Calculations with GFN1-xTB in tblite determine the pressure at which Al2GaIn4P7 (R3m) has a density of 3.95 g/cm³, to within 0.01 g/cm³. Runs are available only at 0, 0.5, 1 and 2 GPa.

Run 1 at 0 GPa yields 3.92 g/cm³. Pressure raises the density. With the value too low, the next run uses 0.5 GPa and gives 3.95 g/cm³. This meets the target of 3.95 g/cm³ within tolerance, so no further runs are needed.